Searching crystals of space group R3m that contain phosphorus for one with the wanted density

Here is the search for a density of 5.67 g/cm³, within 0.07 g/cm³, among 12 crystals of space group R3m that contain phosphorus. The density was calculated for one candidate at a time, with PBEsol in VASP 6.6.1.

The mean atomic mass of every candidate is already known and is listed below.

```
candidate   mean atomic mass (u)
GaB4P2N3                    21.7
AlGa6As5P2                  63.0
Al2Ga5As6P                  63.1
Ga3B2P5                     38.6
Cd3Cu2P10                   51.6
Al5As2P3                    37.8
SbP                         76.4
KInPI                       77.9
Al8As5P3                    42.7
Ga4InSbP4                   63.9
AlGaIn3P5                   59.6
Ga8As5P3                    64.1
```

Within crystals of space group R3m that contain phosphorus, earlier results point to a higher density for those with a higher mean atomic mass in most cases, so I used that as a guide.

The search began with AlGaIn3P5, giving 4.25 g/cm³.

Too low, so I moved to a crystal with a higher mean atomic mass, namely SbP (76.4 u), which gave 5.66 g/cm³.

So this is the crystal in question, and the search ended after two runs.